We search 12 crystals of space group R3 for a crystal with a band gap of 2.5 eV, accepting deviations up to 0.2 eV. Each candidate is calculated separately with PBEsol in VASP. Earlier calculations provide the formation energy for every candidate, and these values are collected in the table below.

| candidate | formation energy (eV/atom) |
|---|---|
| Li2ZnCdF6 | -2.5084 |
| CrFeBi2O6 | -1.4443 |
| Ga5BN6 | -0.6282 |
| Al4CuPt3 | -0.8655 |
| Ru4SiC3 | 0.4008 |
| Ru8Si7Ge | -0.6497 |
| ScTiRuBiO6 | -2.1587 |
| Li2WSnO6 | -2.1059 |
| CoIr3Sn4 | -0.0815 |
| Li2TiMoO6 | -2.4737 |
| TiWH2O6 | -1.8957 |
| YAl3O6 | -3.2113 |

For crystals of space group R3, earlier results indicate that a higher formation energy mostly comes with a smaller band gap, so the next candidate is picked accordingly.

The calculation for CrFeBi2O6, the first candidate, yields 0.0 eV. The result is below the target, so we continue with YAl3O6, a candidate with a lower formation energy (-3.2113 eV/atom), and obtain 5.0 eV. The straight line through the last two results hits the target near -2.3278 eV/atom in formation energy. Of the crystals left, Li2TiMoO6 is nearest, with -2.4737 eV/atom. It comes out at 2.6 eV. With this value inside the tolerance, the crystal sought has been found, and the search ends after three runs.